Calculations with PET-OMAD-S in UPET search 11 crystals of three elements for a mean nearest-neighbour distance of 1.819 Å, within 0.040 Å. One candidate is calculated at a time. The table below gives the known mean atomic mass of every candidate.

```json
[
  {"candidate": "Al2B3N5 (R3m)", "mean atomic mass (u)": 15.64},
  {"candidate": "PtTeSe (P3m1)", "mean atomic mass (u)": 133.88},
  {"candidate": "TaAsP (C2/m)", "mean atomic mass (u)": 95.62},
  {"candidate": "LiAgS (Pnma)", "mean atomic mass (u)": 48.96},
  {"candidate": "Ga2HgS4 (Ama2)", "mean atomic mass (u)": 66.90},
  {"candidate": "YPt2Sn (Heusler)", "mean atomic mass (u)": 149.44},
  {"candidate": "In4BiSb3 (P-43m)", "mean atomic mass (u)": 129.19},
  {"candidate": "MoSi3C4 (P3m1)", "mean atomic mass (u)": 28.53},
  {"candidate": "Si2Ge3Pb (Cm)", "mean atomic mass (u)": 80.21},
  {"candidate": "Ga4SbAs3 (P-43m)", "mean atomic mass (u)": 78.18},
  {"candidate": "Au2Ge2Te5 (P-3m1)", "mean atomic mass (u)": 130.80}
]
```

The search was guided by earlier results for crystals of three elements. In these, the mean nearest-neighbour distance is mostly larger where the mean atomic mass is higher. LiAgS is calculated first. Its mean nearest-neighbour distance comes out as 2.399 Å. The result is too high. The next crystal, Al2B3N5, has a lower mean atomic mass of 15.64 u. It yields 1.623 Å. The last two results define a straight line. It reaches the target near a mean atomic mass of 24.06 u. MoSi3C4, with 28.53 u, is closest. It yields 1.899 Å. Of the values computed in three runs, the one for MoSi3C4 (1.899 Å) came closest. By those results and the search rule, the wanted crystal should have a mean atomic mass between 15.64 u and 28.53 u. No untried candidate falls there, so the search ends without a result.